# The biaxial strain in the (001) plane at which ZnTe (zinc blende) reaches a given Poisson's ratio

To find the biaxial strain in the (001) plane at which ZnTe (zinc blende) has a Poisson's ratio of 0.302 (within 0.001), calculations were run with PBEsol using Quantum ESPRESSO 7.5. The settings covered by the runs are -1, -0.5, 0, +0.5 and +1 %. No other settings can be checked with this data.

The search starts at 0 %, where the result is 0.299.

The value is below the target, and a single run does not show the direction to take. A second run at −0.5 % gives 0.302. That lies close enough to the target of 0.302, so no further runs are needed.